The question was which of 11 crystals that contain barium would reach a density of 10.15 g/cm³, to within 0.30 g/cm³. To answer it, the density was calculated for one candidate after another with PBE, using the unnamed plane-wave code.

The known mean atomic mass of the candidates is listed in the next table.

```
candidate,structure,mean atomic mass (u)
BaZr2O5,P4/mmm,49.97
BaW,P3_221,160.59
Ba2H,P3_221,91.89
BaCa2P2,P4/mbm,55.89
BaCd3Se4,P6/mmm,98.81
BaRu3,Cu3Au type,110.13
BaZr2,P6_3/mmc,106.59
Ba3Sn,Cu3Au type,132.68
Ba3Si,Cu3Au type,110.02
BaSr2,P6_3/mmc,104.19
Ba3Ge,Cu3Au type,121.16
```

For crystals that contain barium, earlier results had shown that a higher mean atomic mass mostly went with a higher density. The next candidate was chosen with this in mind.

For the first candidate, BaSr2, the density was 3.02 g/cm³.

To bring the value up, a candidate with a higher mean atomic mass was needed. The choice was Ba3Sn, at 132.68 u, and its result was 5.06 g/cm³.

This was too low, so a crystal with a higher mean atomic mass was chosen next: BaW, whose mean atomic mass was 160.59 u. It gave 9.98 g/cm³.

This was the crystal that was being looked for, so the search ended.